### Finding a crystal with a given effective hole mass among single layers

Which of 10 single layers has an effective hole mass of 0.752 mₑ, to within 0.030 mₑ? Calculations with r2SCAN in VASP, one candidate at a time, answer this. For the structures, we used geometries relaxed with r2SCAN+rVV10.

From previous calculations, the minimum direct gap of each candidate is as follows.

```
candidate     minimum direct gap (eV)
GeSnS3                           2.24
SnBiSbTe4                        0.90
BN                               5.44
GeSnSb4Te8                       0.80
WMoTe4                           1.17
Tl2O                             1.20
MoTeSe                           1.38
MoTe4Br                          1.34
Ge2Sb4Te5Se3                     0.87
WMoO6                            2.57
```

For single layers, previous results suggest that the effective hole mass is usually larger when the minimum direct gap is larger. This steers the search.

We start with WMoO6, which gives 1.157 mₑ. This is above the target, so we move to a crystal with a smaller minimum direct gap, namely MoTe4Br (1.34 eV), which gives 0.660 mₑ. From a straight line through the last two results, the minimum direct gap we want is about 1.57 eV. The nearest remaining candidate is MoTeSe (1.38 eV), giving 0.758 mₑ. This is the crystal we were looking for, so the search ends here.